## The biaxial strain in the (001) plane at which GaHO2 (Pmn2_1) reaches a given density

This part of the data set asks at which biaxial strain in the (001) plane the density of GaHO2 (Pmn2_1) reaches 5.23 g/cm³, within 0.01 g/cm³. The answer comes from calculations with PET-OMat-S in UPET 0.3.1. Within this data set, results can only be looked up at -1, 0, +1 and +2 %.

A first run is made at 0 %. It gives 5.15 g/cm³. The current value is too low, and stretching a crystal usually lowers its density. The search therefore moves to -1 %, which gives 5.23 g/cm³. This meets the target of 5.23 g/cm³ within the tolerance. The search took two runs in total.